Among 12 crystals that contain cadmium, which has a formation energy of −0.594 eV/atom, within 0.080 eV/atom? To find out, we calculated the formation energy of one candidate at a time with PBE in VASP 6.6.1.

The following table lists the volume per atom of each candidate, taken from earlier calculations.

| candidate | structure | volume per atom (Å³) |
|---|---|---|
| Ba3CdSb2O9 | P-3m1 | 15.10 |
| ZrCdSb2 | P3m1 | 30.43 |
| Zn2CdHgS4 | P-42m | 23.15 |
| Li2CdSiS4 | I-4 | 21.26 |
| Eu2CdHg | Heusler | 29.79 |
| CdHgSeS | P3m1 | 28.44 |
| BaCdF4 | P4/mmm | 16.84 |
| MgCd5O6 | Cm | 16.20 |
| Mg4CdTe5 | R3m | 34.81 |
| CdHg4Se4S | Imm2 | 29.82 |
| Zn2CdHgS4 | Cm | 23.23 |
| Cd8Co4C | Fd-3m | 16.91 |

In earlier results for crystals that contain cadmium, the volume per atom and the formation energy mostly rise together, so that a larger volume per atom goes with a higher formation energy. We use this to pick candidates.

Starting with ZrCdSb2, we obtain a formation energy of −0.116 eV/atom. Since the result is too high, we moved to a smaller volume per atom and calculated CdHgSeS (28.44 Å³), obtaining −0.375 eV/atom. Too high a value calls for a smaller volume per atom. The next candidate is Zn2CdHgS4 (Cm), at 23.23 Å³, and it gives −0.554 eV/atom. That matches the target of −0.594 eV/atom, so this is the crystal sought, found after three runs.